This entry records a search over biaxial strain in the (001) plane for Mn2P2O7 (P2_1/c). The target is a volume per atom of 10.99 Å³, within 0.01 Å³, and each run is an LDA calculation in VASP. The available runs cover -1.6, -0.8, 0, +0.8 and +1.6 % and nothing in between.

At 0 % the result is 10.88 Å³. At this point the value was too low, and it is known that stretching a crystal usually gives it more volume. Following that, I tried +1.6 %, which gave 11.02 Å³.

The target lies between the results at 0 % and +1.6 %, so I run +0.8 %, between them. It gives 10.95 Å³. The search ends without a match. The target, 10.99 Å³, falls between the results for the neighbouring settings +0.8 % and +1.6 %, and neither of them is close enough. I list +1.6 % as the nearest, with 11.02 Å³. Interpolating linearly between the two, I would expect the target at about +1.26 %.